## Searching gallium-doped crystals that contain magnesium for a target change in volume per atom

There are 14 gallium-doped crystals that contain magnesium to choose from. We want one with a change in volume per atom of -1.507 %, give or take 0.100 %. Each candidate is calculated in turn with PBEsol in VASP 6.6.1. Earlier calculations give the distance to the site's neighbours of each candidate. The table lists them.

```
candidate    crystal structure                                                               defect  mean distance to neighbours (Å)
Mg2TiSiO6                   R3                                           Ga-doped, cell of 40 atoms                             1.97
MgHg2Te2S                 P3m1                                           Ga-doped, cell of 24 atoms                             2.29
MgGeO3                      Cm                                           Ga-doped, cell of 30 atoms                             2.04
Mg2Si             antifluorite                                           Ga-doped, cell of 24 atoms                             2.67
MgZnO2                    Amm2                                           Ga-doped, cell of 24 atoms                             2.07
MgTe                    I4/mmm  Ga-doped, +1.5% biaxial strain in the (001) plane, cell of 32 atoms                             2.95
Mg2Mn3AlSe8               R-3m                                           Ga-doped, cell of 28 atoms                             2.47
Mg2GeO4                 spinel                                           Ga-doped, cell of 56 atoms                             1.87
Na2MgC2O6                  R-3                                           Ga-doped, cell of 44 atoms                             1.75
Mg2Zn4Se3S3               P3m1                                           Ga-doped, cell of 36 atoms                             2.51
Mg2Cd3Ag3                P-6m2                                           Ga-doped, cell of 24 atoms                             2.94
MgAl3                     Cmmm                                           Ga-doped, cell of 32 atoms                             2.88
Mg                         fcc                                           Ga-doped, cell of 27 atoms                             3.11
Mg3Zn2O5                  R-3m                                           Ga-doped, cell of 40 atoms                             2.07
```

For gallium-doped crystals that contain magnesium, earlier results point one way. When the distance to the site's neighbours is larger, the change in volume per atom is mostly smaller. That helps decide which candidate to try.

For Ga-doped Mg2Si, the first candidate, the change in volume per atom is -1.146 %. That is too high. So the next crystal should have a larger distance to the site's neighbours. We pick Ga-doped MgAl3, with 2.88 Å. It gives -0.870 %. This goes the wrong way. Ga-doped MgAl3 did not follow the trend, which shows that the distance to the site's neighbours alone does not decide. We continue. To bring the value down, we need a larger distance to the site's neighbours. Ga-doped Mg has 3.11 Å and gives -1.452 %. The answer is Ga-doped Mg. Its result, -1.452 %, meets the target after three runs.